Selection of a crystal by electron affinity from films with (11-20) faces

To find which of 12 films with (11-20) faces reaches an electron affinity of 4.386 eV to within 0.100 eV, candidates were calculated in turn using PBEsol as implemented in Quantum ESPRESSO. The table below lists the candidates together with their band gap, taken from earlier calculations.

```json
[
  {"candidate": "Pb4SeS3(11-20)", "crystal structure": "R-3m", "film": "8.4 Å", "band gap (eV)": 1.19},
  {"candidate": "Cd2HgSeS2(11-20)", "crystal structure": "P3m1", "film": "8.4 Å", "band gap (eV)": 1.17},
  {"candidate": "ScGaN2(11-20)", "crystal structure": "R-3m", "film": "6.2 Å", "band gap (eV)": 1.09},
  {"candidate": "CdSiP2(11-20)", "crystal structure": "R3m", "film": "3.9 Å", "band gap (eV)": 1.34},
  {"candidate": "MgGeN2(11-20)", "crystal structure": "P3m1", "film": "11.2 Å", "band gap (eV)": 0.66},
  {"candidate": "K3Ca3C3S2O7F3(11-20)", "crystal structure": "–", "film": "8 Å, S at the surface", "band gap (eV)": 3.44},
  {"candidate": "Al2GaInSb4(11-20)", "crystal structure": "R3m", "film": "4.4 Å", "band gap (eV)": 1.20},
  {"candidate": "Ba2CaF6(11-20)", "crystal structure": "P-3m1", "film": "6.3 Å", "band gap (eV)": 5.44},
  {"candidate": "BaCaF4(11-20)", "crystal structure": "R-3m", "film": "4.1 Å", "band gap (eV)": 5.86},
  {"candidate": "Bi(11-20)", "crystal structure": "R-3m", "film": "6.8 Å", "band gap (eV)": 0.15},
  {"candidate": "CdSiN2(11-20)", "crystal structure": "R3m", "film": "7.8 Å", "band gap (eV)": 0.55},
  {"candidate": "HgSnN2(11-20)", "crystal structure": "P3m1", "film": "7.1 Å", "band gap (eV)": 0.19}
]
```

For films with (11-20) faces, earlier calculations indicate that the electron affinity is mostly smaller where the band gap is larger. The search made use of this.

1. The first candidate is ScGaN2(11-20), whose electron affinity comes out as 2.998 eV.
2. The result lies below the target, and the search moves to a smaller band gap. For Bi(11-20) (0.15 eV) the calculation yields 4.343 eV.

Its result meets the target of 4.386 eV within the tolerance, which identifies it as the crystal sought.